At which share of Pd replaced by Pt does the density of Pd (fcc) reach 13.2 g/cm³, give or take 0.5 g/cm³? Calculations with EAM in LAMMPS 22 Jul 2025 can answer that. The choice is limited to the settings that can actually be calculated, namely 0, 25, 50, 75 and 100 %.

The search opens at 75 %, with a result of 19.3 g/cm³.

It is too high so far, but one run alone cannot tell us which way to move. A second run at 25 % gives 14.6 g/cm³.

A linear estimate from the last two runs points to about 10 %. The nearest setting we can use is 0 %, and it gives 12.0 g/cm³.

The search ends without a match. Settings 0 % and 25 % sit next to each other and bracket the target of 13.2 g/cm³, but both results miss it by more than the tolerance. Of the two, 0 % comes closer, with 12.0 g/cm³. Drawing a straight line between them puts the target at roughly 12 %.